## A search over crystals with the rock-salt structure for a given Fermi velocity

The task is to find, among 10 crystals with the rock-salt structure, a crystal with a Fermi velocity of 7.640 ×10⁵ m/s, within 0.300 ×10⁵ m/s. Candidates are calculated one after another with PBE in SIESTA 5.4.2. The geometries entering these calculations come from an earlier relaxation with PBEsol.

The table below lists the candidates together with their mean atomic mass, which is already known.

```
candidate,mean atomic mass (u)
TiN,30.94
TiSi,37.98
LaSe,108.94
HfN,96.25
ScSe,61.96
MnSe,66.95
NiO,37.35
NiS,45.38
TaC,96.48
SnAs,96.82
```

Since earlier results for crystals with the rock-salt structure show that a higher mean atomic mass mostly comes with a higher Fermi velocity, the candidates are chosen with this in mind.

The first candidate is NiO, and its Fermi velocity comes out as 3.480 ×10⁵ m/s. Too low. We move to a higher mean atomic mass and take MnSe, whose mean atomic mass is 66.95 u. The result is 5.428 ×10⁵ m/s. A linear estimate from the last two results suggests a mean atomic mass of about 100.56 u. The closest remaining candidate is SnAs, at 96.82 u, which yields 14.802 ×10⁵ m/s. The result exceeds the target. The next candidate therefore has a lower mean atomic mass: HfN (96.25 u), which gives 11.132 ×10⁵ m/s. In total, four runs were carried out. Their results, like the rule used to choose candidates, indicate that the wanted crystal should have a mean atomic mass between 66.95 u and 96.25 u. Since no untried candidate lies within these bounds, the search stops at this point. The nearest value obtained was 5.428 ×10⁵ m/s, for MnSe.